The target is a density of states near the Fermi level of 0.55 states/eV per atom within 0.02 states/eV per atom. Candidates are 9 crystals that contain tungsten, calculated successively with LDA in FLEUR. Structures were relaxed beforehand with PBEsol. Already known for all candidates is the mean atomic mass, shown below.

```
candidate	structure	mean atomic mass (u)
WMo2	CdI2 type	125.25
PtWMo2	P4/mmm	142.71
HfWSnC	R3m	123.26
Al5PtW2	P4/mmm	87.21
WPb2	P6_222	199.41
WSi2	I4/mmm	80.00
Ni3WSi3Ge	Pm	64.60
Ba2NiWSe6	Fm-3m	99.10
NbWCN	P3m1	75.69
```

Earlier results for crystals that contain tungsten show that a higher mean atomic mass mostly goes with a higher density of states near the Fermi level, which guides the choice. We start with PtWMo2, whose density of states near the Fermi level comes out as 0.81 states/eV per atom. The value is too high. Ba2NiWSe6, with a lower mean atomic mass (99.10 u), gives 0.69 states/eV per atom. To lower the result, the next candidate has a lower mean atomic mass: NbWCN at 75.69 u, yielding 0.14 states/eV per atom. Linear estimation suggests a mean atomic mass of about 93.14 u. Among those left, Al5PtW2 (87.21 u) is closest, with a result of 0.53 states/eV per atom. This crystal meets the target of 0.55 states/eV per atom, ending the search after four runs.